Which of 13 crystals of space group C2 has an effective electron mass of 0.692 mₑ, within 0.060 mₑ? The effective electron mass is calculated for one candidate at a time with PBEsol in CP2K 2026.2.

Previously calculated band gap for each candidate:

| candidate | band gap (eV) |
|---|---|
| ZnCu2SiSe2S2 | 0.6 |
| ZnAg2SiSe2S2 | 0.6 |
| Si2Ge3SnN8 | 1.6 |
| ZnHgPbS3 | 0.4 |
| Si3Ge3N8 | 2.6 |
| AlBN2 | 2.6 |
| TiSn2O6 | 2.2 |
| GeC3O8 | 3.8 |
| ZnCdHgS3 | 0.6 |
| ZnAu2SiSe2S2 | 0.5 |
| Na3Li2ReO6 | 2.3 |
| KLiTa2O6 | 4.4 |
| LaYNb2O8 | 3.5 |

The choice follows a trend seen in earlier results for crystals of space group C2: where the band gap is larger, the effective electron mass is mostly larger.

First calculated: ZnHgPbS3, at 0.569 mₑ. Too low. The next choice is ZnAg2SiSe2S2, whose band gap is larger at 0.6 eV. It yields 0.127 mₑ. The result for ZnAg2SiSe2S2 lies further from the target, although the band gap suggested otherwise. The search continues with this in mind. To bring the value up, TiSn2O6 is taken next, with a larger band gap of 2.2 eV. It gives 0.697 mₑ. This is the crystal sought, and the search ends.